I tried to determine the biaxial strain in the (0001) plane at which MgZnO2 (R-3m) reaches a volume per atom of 9.95 Å³, allowing a deviation of 0.03 Å³. All runs were done with PBEsol in GPAW. Only 0, +1.5, +3 and +4.5 % could be used as settings in my runs.

The first calculation was at 0 %, and the result was 9.54 Å³. The value so far was too low. Since stretching a crystal usually gives it more volume, I moved to +1.5 %, which gave 9.73 Å³.

Using the last two runs for a linear estimate, I expected the target at roughly +3.2 %. At +3 %, the closest setting I had, the result was 9.93 Å³. Since this lies within the tolerance, I took it as the final result and stopped.

The runs I made, listed in the same order as I did them, are shown in this table.

```
strain (%)  volume per atom (Å³)
0                           9.54
1.5                         9.73
3                           9.93
```